**Finding the strain along [11-20] under uniaxial stress that gives Hf3Cu4Ge2 (P-62m) the wanted volume per atom**

Here we search for the strain along [11-20] under uniaxial stress that gives Hf3Cu4Ge2 (P-62m) a volume per atom of 15.882 Å³, within 0.010 Å³. Each run is a calculation with PET-OMat-S in UPET. Only the settings 0, +1.2, +2.4 and +3.6 % can be used for the runs, so we have to pick from this list.

The calculation at 0 % comes first and gives 15.667 Å³. The value so far is too low. Since stretching a crystal usually gives it more volume, the next run uses +1.2 %, and it gives 15.746 Å³. With a straight line through the two latest results, we expect the target near +3.3 %. The nearest setting we have is +3.6 %, and there we get 15.880 Å³. We have hit the target of 15.882 Å³ closely enough, so no more runs are needed. In total the search took three runs.